At which biaxial strain in the (100) plane does the volume per atom of GaSbTeSe2 (C2/m) reach 26.60 Å³, within 0.03 Å³? We answer this with r2SCAN+D3(BJ) calculations in VASP. Only 0, +1, +2 and +3 % can be chosen as settings for a run.

At 0 %, the starting point, the result is 26.14 Å³. The value so far is too low. Since stretching a crystal usually gives it more volume, the next run uses +1 %, which gives 26.37 Å³. Fitting a straight line through the last two results gives about +2.0 %. The next run is at +2 %, as close as we can get, and it gives 26.61 Å³. With this, we are within the tolerance of the target, and no further runs are needed.